At what biaxial strain in the (010) plane is the density of ScNb2AlO8 (C222) equal to 4.293 g/cm³, within 0.006 g/cm³? We answer with PBEsol runs in VASP. The search is restricted to 0, +1.2, +2.4 and +3.6 %, since no other settings can be run.

We begin at 0 % and obtain 4.366 g/cm³.

With the value too high and given that stretching a crystal usually lowers its density, the search moves to +1.2 %. Result: 4.332 g/cm³.

A linear estimate gives about +2.6 %. The nearest setting that can be run is +2.4 %. It gives 4.291 g/cm³.

Close enough to 4.293 g/cm³, within the tolerance. Done.